The question was which of 13 films that contain indium would reach an electron affinity of 3.005 eV, to within 0.060 eV. To answer it, the electron affinity was calculated for one candidate after another with PBE0@PBE, using GPAW 26.7.0. For the geometry, structures that had previously been relaxed with r2SCAN were used. The following table gives the band gap of the candidates, which had been calculated earlier.

| candidate | crystal structure | film | band gap (eV) |
|---|---|---|---|
| Al2InBP4(11-20) | P3m1 | 9.4 Å | 2.4 |
| NaInSe2(11-20) | R-3m | 4.0 Å | 3.7 |
| KInS2(11-20) | R-3m | 7.9 Å | 4.1 |
| AlGaInAs3(010) | Imm2 | 6.2 Å | 1.6 |
| AlGaInN3(001) | P2_1 | 9.8 Å | 3.5 |
| In2AsP(11-20) | P3m1 | 6.3 Å | 2.4 |
| InAlSb2(11-20) | P3m1 | 4.5 Å | 2.7 |
| AlIn2AsP2(010) | Cm | 4.1 Å | 3.3 |
| Al2GaInN4(100) | I-4 | 11.3 Å | 2.1 |
| In2O3(010) | Pbcn | 8.3 Å | 2.4 |
| InI(100) | Cmcm | 9.5 Å | 2.9 |
| InHO2(100) | Pmn2_1 | 5.0 Å | 3.8 |
| GaInP2(11-20) | R3m | 6.0 Å | 1.9 |

Earlier results for films that contain indium showed that those with a larger band gap mostly had a smaller electron affinity, and this was used to guide the choice of candidates.

The first candidate was In2AsP(11-20), with a calculated electron affinity of 3.648 eV.

This was too high, so a crystal with a larger band gap was chosen next: InI(100), whose band gap was 2.9 eV. It gave 2.956 eV.

This was the crystal that was being looked for, so the search ended.